The task was to determine the strain along [001] under uniaxial stress that brings the volume per atom of VCu3S4 (P-43m) to 19.07 Å³ within 0.03 Å³. I used PBEsol in VASP for this. Only the settings 0, +1.2, +2.4 and +3.6 % can be run, and no values in between.

The starting point was +1.2 %, where the result was 18.98 Å³. It is known that stretching a crystal usually gives it more volume. As the value was too low, the next run used +3.6 %, and the result was 19.29 Å³.

On a straight line through the two latest runs, the target falls at about +1.9 %. The run at +2.4 %, the closest available, gave 19.14 Å³. No setting meets the requirement. The target of 19.07 Å³ lies between the results for +1.2 % and +2.4 %, which are neighbouring settings, but neither result is within the tolerance. The closer of the two is +2.4 %, with 19.14 Å³. A straight line between the two results reaches 19.07 Å³ at about +1.9 %.